The task is set for CrReO6 (P4/mmm). At which pressure does its density come to 5.71 g/cm³, within 0.01 g/cm³? Calculations with r2SCAN in the unnamed plane-wave code are used to answer this. Only the settings 0, 2.5, 5 and 10 GPa are available for runs.

The starting point is 0 GPa. There, 5.59 g/cm³ is found. 5 GPa is chosen next. The reason is that the current value is too low and pressure raises the density. The run at 5 GPa gives 5.71 g/cm³. With this, the tolerance is met after two runs. No further runs are made.